Matching a required effective electron mass among crystals that contain oxygen

Calculations with r2SCAN+rVV10 in VASP, made for one candidate at a time, are to find which of 8 crystals that contain oxygen has an effective electron mass of 0.429 mₑ, within 0.010 mₑ. The structures entering these calculations are those obtained earlier by relaxation with PBEsol.

From earlier calculations, the minimum direct gaps of the candidates are as follows.

| candidate | minimum direct gap (eV) |
|---|---|
| ScAl3O6 (P-3m1) | 5.007 |
| Zr2HfSiO8 (Pmm2) | 2.425 |
| YAsO4 (I4_1/a) | 4.529 |
| BaSn3Pb2O9 (P4/mmm) | 2.395 |
| RbLiTa2O6 (Pmm2) | 2.752 |
| LuAl2BiO6 (P4/mmm) | 3.272 |
| SnTeO4 (Cmmm) | 2.059 |
| Li2La2Ti3O10 (I4/mmm) | 2.642 |

Previous results for crystals that contain oxygen show minimum direct gap and effective electron mass rising mostly together, those with a larger minimum direct gap having a larger effective electron mass. This guides the selection. First, ScAl3O6 is calculated. Its effective electron mass comes out as 1.929 mₑ. Since the value is too high, SnTeO4 is chosen next for its smaller minimum direct gap of 2.059 eV. It yields 0.428 mₑ. This crystal meets the target, and the search ends after two runs.